**Finding the pressure at which HgSiSb2 (R3m) reaches a set volume per atom**

Aim: find the pressure at which the volume per atom of HgSiSb2 (R3m) reaches 30.36 Å³, within 0.10 Å³. Calculations with MACE-MPA-0 in MACE 0.3.16 answer this. The available settings are 0, 1.5, 3 and 4.5 GPa. No other setting can be run.

The first run, at 0 GPa, gives 32.33 Å³. The value is too high. We know that pressure lowers the volume per atom. So we move to 1.5 GPa. The result is 31.25 Å³. From the last two runs, a straight line puts the target at about 2.7 GPa. At 3 GPa, the closest setting, the run gives 30.34 Å³. This is close enough. The search stops.